We look for a crystal with an elastic constant C33 of 241 GPa, allowing 8 GPa. There are 10 candidates, all crystals that contain potassium. The calculations use PET-OMat-S in UPET 0.3.1, one candidate at a time. Earlier calculations give the volume per atom of each candidate. The table lists them.

| candidate | structure | volume per atom (Å³) |
|---|---|---|
| K3BaSe2I | P4/mmm | 44.309 |
| K5AgS3 | P-62m | 33.857 |
| KEuPt2As2 | P-3m1 | 24.951 |
| K4CuP2 | R-3m | 34.016 |
| K2NbSbO6 | P4/mmm | 13.193 |
| K3VBi2O9 | P4/mmm | 14.517 |
| K2TiWO6 | P4/mmm | 12.607 |
| K3BaSe2Cl | P4/mmm | 40.290 |
| K3BaSe2Br | P4/mmm | 41.542 |
| K4BeAsP | R3m | 33.934 |

We choose by volume per atom. For crystals that contain potassium, a larger volume per atom has mostly gone with a lower elastic constant C33. The calculation for K3VBi2O9 comes first. It gives an elastic constant C33 of 158 GPa. Too low. Next is K2TiWO6, whose volume per atom is smaller (12.607 Å³). The result is 239 GPa. The result meets 241 GPa. This is the crystal we sought, found after two runs.